We have 15 crystals that contain germanium and want one whose effective hole mass is 1.30 mₑ, give or take 0.09 mₑ. The effective hole mass is calculated with VASP at the r2SCAN+D3(BJ) level, one crystal at a time.

Here is the minimum direct gap of each candidate, as found in earlier calculations.

| candidate | structure | minimum direct gap (eV) |
|---|---|---|
| GeS2 | Ibam | 2.3 |
| GeBr4 | P-43m | 2.8 |
| Si3GeO8 | I-42m | 5.0 |
| MgGeN2 | Pna2_1 | 3.3 |
| Si3GeS8 | I-42m | 1.8 |
| MgGeAs2 | Pna2_1 | 1.4 |
| Ge3SnO8 | Cmmm | 2.0 |
| Ge3Sb2O9 | P6_3/m | 3.9 |
| LiGeBS4 | I-4 | 3.4 |
| LiGeBSe4 | I-4 | 2.6 |
| K2Hg3Ge2S8 | C2 | 2.3 |
| Ge3Bi2O9 | P6_3/m | 3.6 |
| MgGeAs2 | I-42d | 1.3 |
| GeSn3Se4S4 | P-3m1 | 0.8 |
| SiGe11 | P3m1 | 0.6 |

A helpful pattern from earlier results on crystals that contain germanium is that a larger minimum direct gap usually comes with a larger effective hole mass. We follow it when choosing.

First, MgGeAs2 (Pna2_1): the calculation gives 0.25 mₑ.

Too low. Following the rule of thumb, we move to a larger minimum direct gap and try GeBr4 (2.8 eV), which gives 2.50 mₑ.

Fitting a straight line to the last two results, we expect the target near a minimum direct gap of 2.1 eV. We try Ge3SnO8, the nearest remaining candidate at 2.0 eV, and get 1.36 mₑ.

The result is near enough to 1.30 mₑ, and this crystal is the one we wanted.